A screen of crystals of space group R-3 for a chosen density

Which of 8 crystals of space group R-3 has a density of 2.78 g/cm³, within 0.20 g/cm³? We calculate the density with AM05 in VASP, one candidate at a time. For every candidate, we already know the mean atomic mass:

| candidate | mean atomic mass (u) |
|---|---|
| Ir3RuO8 | 67.1 |
| CaLa2MnO6 | 46.9 |
| C | 12.0 |
| AlInB2O6 | 25.9 |
| Ba2TaBiO6 | 76.1 |
| CaSnBi2O6 | 67.3 |
| La2MnCoO6 | 48.8 |
| Si | 28.1 |

Among crystals of space group R-3, earlier results link mean atomic mass and density: those with a higher mean atomic mass mostly have a higher density. This helps us pick.

We calculate CaSnBi2O6 first. It gives 7.41 g/cm³. Above the target. Next candidate: Si, with a lower mean atomic mass of 28.1 u. Result: 2.64 g/cm³. So this is the crystal we were looking for.